This section searches 13 sheets that contain lead for one with an ionisation energy of 7.13 eV within 0.10 eV. Each candidate's ionisation energy is calculated in turn with rev-vdW-DF2, using VASP. The candidates and their band gap, as obtained in earlier calculations, are tabulated below.

| candidate | form | band gap (eV) |
|---|---|---|
| GePbPBr | single layer | 0.76 |
| PbBi2Te4 | parallel, Te over Bi | 0.74 |
| PbSb2Te4 | parallel, Te over Te | 0.60 |
| PbBr2 | turned 180°, Br over a deeper Br | 2.64 |
| PbBi2Se4 | 2 layers | 0.47 |
| NiPbI4 | single layer | 0.55 |
| PbHClO | 2 layers | 2.92 |
| PbIF | 2 layers | 2.03 |
| SnPb2O3 | 2 layers | 1.38 |
| PbI2 | 3 layers | 2.28 |
| Pb2TeSe | single layer | 0.89 |
| PbCl2 | parallel, Cl over Pb | 2.99 |
| PbBrF | single layer | 2.98 |

Among sheets that contain lead, a larger band gap has mostly gone with a higher ionisation energy in earlier results. This trend is used to choose which candidate to try.

1. PbCl2 is taken first, and its ionisation energy is 7.46 eV.
2. The result lies above the target. The next choice, PbBr2, has a smaller band gap of 2.64 eV and gives 7.14 eV.

This meets the target of 7.13 eV to within tolerance, and the search among the crystals ends.